For Al3SbAs2 (Imm2), we searched for the strain along [010] under uniaxial stress at which the volume per atom equals 24.778 Å³ to within 0.020 Å³, using PBEsol as implemented in VASP. Runs could be performed only at -1, 0, +1 and +2 %.

At 0 %, the first calculation yields 24.904 Å³. At this point the value is too high. It is known that stretching a crystal usually gives it more volume. Following this, we chose −1 %, which gives 24.783 Å³. This is within the tolerance of the target, and the search ends here.